At which strain along [001] under uniaxial stress does the maximum zone-centre phonon frequency without LO shift of HfCo2Si2 (I4/mmm) come to 514 cm⁻¹, within 2 cm⁻¹? We answer this with calculations using PBEsol in VASP 6.6.1. Calculations were possible only at 0, +0.8, +1.6 and +2.4 %.

The search begins at 0 %, with a result of 536 cm⁻¹.

Our first run used the outermost setting there is, and the value it gave is too high. That leaves just one side to explore, so we move on to +0.8 %, which yields 529 cm⁻¹.

Drawing a straight line through the last two results, we expect the target at about +2.51 %. The nearest setting we can use is +2.4 %. It gives 510 cm⁻¹.

Between +0.8 % and +2.4 % the result crosses the target. At +1.6 %, in that range, we get 520 cm⁻¹.

The results for +1.6 % and +2.4 %, two neighbouring settings, bracket the target of 514 cm⁻¹, but each lies outside the tolerance. The nearest is the one for +2.4 %, which gives 510 cm⁻¹. A straight line between the two results crosses the target at about +2.08 %.

The runs discussed so far are summarised below in the order in which they were performed.

| strain (%) | max. phonon at Γ, no LO shift (cm⁻¹) |
|---|---|
| 0 | 536 |
| 0.8 | 529 |
| 2.4 | 510 |
| 1.6 | 520 |